This section determines the share of Al replaced by Ti at which AlRu (CsCl type) attains a mean nearest-neighbour distance of 2.6070 Å, within 0.0020 Å, using PET-OMat-S calculations carried out in UPET 0.3.1. Calculations are available at 0, 33.3, 66.7 and 100 % and at no other settings.

Starting at 33.3 % gives a value of 2.6101 Å. With only one value, and that one above the target, the direction of the next step is not yet known. A run at 0 % is therefore added, giving 2.6024 Å. For the target of 2.6070 Å, the search ends without a match. The adjacent settings 0 % and 33.3 % fall on either side of it, neither within the tolerance. Closest is 33.3 %, at 2.6101 Å, and a straight line between the two results meets the target near 20 %.